This problem asks for the pressure that brings the minimum direct gap of ZnAl2SiO6 (P-3m1) to 0.65 eV, within 0.01 eV. Each run is an LDA calculation in GPAW. The crystal structures had been relaxed with PBE+D3(BJ) before these calculations. A run may be performed at each of the settings 0, 1.5, 3 and 4.5 GPa, but at no other setting.

A first run is made at 0 GPa. It gives 0.60 eV. The first run, at the extreme setting, gave a value that was too low, which leaves only one direction open. The run at 3 GPa comes next and yields 0.70 eV.

Taking the last two runs and assuming a straight line, the target is expected near 1.5 GPa. The nearest possible setting is 1.5 GPa, and it gives 0.65 eV. This result is acceptable within the tolerance, which ends the search.